This search aims to identify, among 12 crystals that contain nitrogen, one whose mean nearest-neighbour distance equals 2.0266 Å within 0.0200 Å. The mean nearest-neighbour distance of each candidate is computed individually with PET-OMat-S in UPET.

The mean atomic mass is already known for each candidate and is listed in the following table.

```
candidate           mean atomic mass (u)
CrW3CN3 (P3m1)                     82.19
Hf4CN2 (Cccm)                     107.71
YGa2N3 (C2/c)                      45.06
Y6ScInN8 (P2/m)                    50.33
ScAlGaN3 (I4mm)                    30.61
Hf3SiGe2N8 (Pm)                    58.63
FeN (I4/mmm)                       34.93
Ti2VCN2 (P-3m1)                    31.12
Ta4RuN5 (P-6m2)                    89.49
Al2In6AsN7 (Cm)                    57.24
Y2AsN (P3m1)                       66.69
Ta2Nb2CN3 (P4/mmm)                 75.22
```

In earlier results for crystals that contain nitrogen, the mean nearest-neighbour distances and mean atomic masses mostly rise together: a higher mean atomic mass goes with a larger mean nearest-neighbour distance. The search draws on this.

For YGa2N3, the first candidate, the result is 2.1083 Å.

As the value is too high, a candidate with a lower mean atomic mass is selected, namely Ti2VCN2, with 31.12 u. Its result is 2.1106 Å.

The result for Ti2VCN2 moved away from the target, contrary to the rule of thumb, which shows that the mean atomic mass is not the only factor. The search continues. To bring the result down, a candidate with a lower mean atomic mass is needed. The next calculation is for ScAlGaN3, with a mean atomic mass of 30.61 u, and gives 2.0392 Å.

The result matches the target of 2.0266 Å within the tolerance, so this crystal is the one sought, found after three runs.